Crystals that contain yttrium: screening by effective electron mass

Which of these 10 crystals that contain yttrium reaches an effective electron mass of 0.87 mₑ within 0.02 mₑ? Running them in turn with LAK in VASP 6.6.1. Before these runs, all structures were relaxed with r2SCAN. Known from earlier runs: the band gap of each candidate. See the table.

```
candidate          band gap (eV)
YScTaNbO8 (P2)               4.3
LaYAl2O6 (P4/mmm)            3.8
LaYAl2O6 (P2_1/c)            4.2
La3YZr4O14 (R-3m)            4.4
Lu2YScO6 (R3)                4.6
LaYZr2O7 (Imma)              4.1
LaYAl2O6 (R3)                4.8
Y2Se3 (Immm)                 1.9
Y3AlInN5 (Imm2)              1.6
YScAl2O6 (P2_1/c)            4.1
```

Among crystals that contain yttrium, earlier results link a larger band gap to a larger effective electron mass in most cases. The choice follows this. La3YZr4O14 first. Result: 0.94 mₑ. Over target, so smaller band gap next. Candidate YScTaNbO8, band gap 4.3 eV. Result: 2.19 mₑ. YScTaNbO8 does not follow the rule. Other factors besides band gap matter. Going on. Over target, so smaller band gap next. Candidate Y3AlInN5, band gap 1.6 eV. Result: 0.38 mₑ. Under target, so larger band gap next. Candidate Y2Se3, band gap 1.9 eV. Result: 0.46 mₑ. Too low a result points to a larger band gap, and LaYZr2O7, at 4.1 eV, is calculated next, yielding 0.86 mₑ. So this crystal meets the target of 0.87 mₑ. Search finished after five runs.